# CoPd (R-3m): locating a target volume per atom as a function of biaxial strain in the (0001) plane

This search addresses the biaxial strain in the (0001) plane at which CoPd (R-3m) attains a volume per atom of 13.01 Å³ (tolerance 0.02 Å³), using MACE at the MACE-MPA-0 level. The accessible settings were limited to -2.25, -1.5, -0.75 and 0 %, and no intermediate values were considered.

The first run, at 0 %, gives 13.46 Å³. The current value was too high. Given that stretching a crystal usually gives it more volume, a run at -0.75 % was carried out, and 13.31 Å³ was found. A straight line through the last two runs reaches the target at about -2.25 %. The nearest available setting, -2.25 %, gives 13.01 Å³. The target of 13.01 Å³ is thus met within the tolerance, and no further runs were required.